# Locating the share of Ga replaced by Al at which GaInSe2 (single layer) reaches a target band gap

We want to find the share of Ga replaced by Al at which GaInSe2 (single layer) has a band gap of 1.779 eV, give or take 0.020 eV. The runs use PBE in GPAW. Keep in mind that calculations can be run only at 0, 33.3, 66.7 and 100 %, so the answer has to be one of these settings.

A first run at 0 % yields 1.427 eV. Because the first run already sat at the end of the range and came out too low, every remaining setting lies on one side of it. We therefore continued with 33.3 % and obtained 1.545 eV.

Following a straight line through the last two runs leads to roughly 99 %. The closest available setting, 100 %, yields 1.766 eV. The result lies within the tolerance, which completes the search after three runs.

The following table gathers the runs described so far, in the sequence in which they were made.

| share replaced (%) | band gap (eV) |
|---|---|
| 0 | 1.427 |
| 33.3 | 1.545 |
| 100 | 1.766 |